# Screening of crystals of space group I4/mmm that contain cobalt for a target Fermi velocity

Among 10 crystals of space group I4/mmm that contain cobalt, a crystal with a Fermi velocity of 3.413 ×10⁵ m/s (tolerance 0.050 ×10⁵ m/s) was sought. Each candidate was calculated in turn with PBEsol in GPAW 26.7.0. Previously calculated mean nearest-neighbour distances of the candidates are listed below.

| candidate | mean nearest-neighbour distance (Å) |
|---|---|
| CoNi3 | 2.4464 |
| Co3Cu | 2.4749 |
| VCo3 | 2.4643 |
| CoCu2 | 2.4591 |
| Fe2CoNi | 2.4741 |
| CoSi2 | 2.3258 |
| Co | 2.4051 |
| Co2NiCu | 2.4336 |
| Co2W | 2.5010 |
| InCo2Ni | 2.5908 |

The choice was guided by earlier results for crystals of space group I4/mmm that contain cobalt, among which a larger mean nearest-neighbour distance mostly went with a lower Fermi velocity. The first candidate was Co3Cu, with a Fermi velocity of 2.474 ×10⁵ m/s. The value was below the target. Co2NiCu followed, with a smaller mean nearest-neighbour distance of 2.4336 Å, and yielded 2.663 ×10⁵ m/s. To bring the value up, a smaller mean nearest-neighbour distance was needed. Co, at 2.4051 Å, was calculated and returned 3.433 ×10⁵ m/s. The result met the target of 3.413 ×10⁵ m/s within the tolerance, so this was the crystal being sought.